**Tuning the transverse strain of MnAu2Sn (Heusler) by strain along [111] under uniaxial stress**

For MnAu2Sn (Heusler), we look for the strain along [111] under uniaxial stress that gives a transverse strain of 0.57 % within 0.06 %. The transverse strain is calculated with PBEsol, using VASP 6.6.1. Only the following settings can be used in a run: -1.5, -0.75, +0.75 and +1.5 %.

The first run, at +0.75 %, gives −0.29 %.

At this point the result is too low. It is known that a crystal that is stretched in one direction usually shrinks across it. Applying this, the next setting is −1.5 %, and the run gives 0.55 %.

The result meets the target of 0.57 % within the tolerance. The search stops here.